**Pressure of CuI (CsCl type) as a function of volume per atom, and where it meets the target**

At what volume per atom does the pressure of CuI (CsCl type) come to 0.0 GPa, within 0.2 GPa? The runs below, done with r2SCAN in the unnamed code, answer this. I should say that runs are possible at 23.069, 23.806, 24.542 and 26.014 Å³ and at nothing in between.

Starting at 23.069 Å³, the result was 2.4 GPa. Up to now the value is too high. It is known that a smaller volume means a higher pressure. Following that, the search moves on to 23.806 Å³, where the result is 1.2 GPa. A linear estimate from the last two runs gives about 24.54 Å³. The next run was therefore at 24.542 Å³, the nearest available setting, with a result of 0.0 GPa. This result is close enough to 0.0 GPa, so no further runs are needed. The search took three runs in total.